### Tuning the basal-plane lattice thermal conductivity at 300 K of ScAuO2 (P6_3/mmc) through the biaxial strain in the (0001) plane

To find the biaxial strain in the (0001) plane at which ScAuO2 (P6_3/mmc) attains a basal-plane lattice thermal conductivity at 300 K of 9.8 W/(m K), within 0.1 W/(m K), we performed a series of PBEsol calculations with Quantum ESPRESSO. Since runs are possible only at -1, -0.5, +0.5 and +1 %, the answer is restricted to these values.

The first calculation, at -1 %, gives 10.7 W/(m K). With the first run at the edge of the range giving too high a value, the search could continue in one direction only, and the run at +0.5 % then gave 10.2 W/(m K).

The last step moved the value in the right direction but not far enough, so we continued to +1 %, which gives 9.8 W/(m K). The result is thus within the tolerance, and the search concluded after three runs in total.